Calculations with SevenNet-l3i5 in SevenNet 0.13.0 are used to find the biaxial strain in the (0001) plane at which MgGeO3 (R32) attains a strain normal to the plane of -0.96 %, to within 0.10 %. Runs can be carried out at -2.4, -1.2, +1.2 and +2.4 %, and at no other setting.

The opening run is made at +2.4 % and gives -1.29 %. It is known that a crystal that is stretched in a plane usually gets thinner across it. As the result so far is too low, the search moves to +1.2 %, where the value is -0.66 %. The search concludes without success. The target of -0.96 % lies between the values for the adjacent settings +1.2 % and +2.4 %, and both miss it by more than the tolerance. The closer value, -0.66 %, belongs to +1.2 %. A linear estimate puts the required setting at about +1.8 %.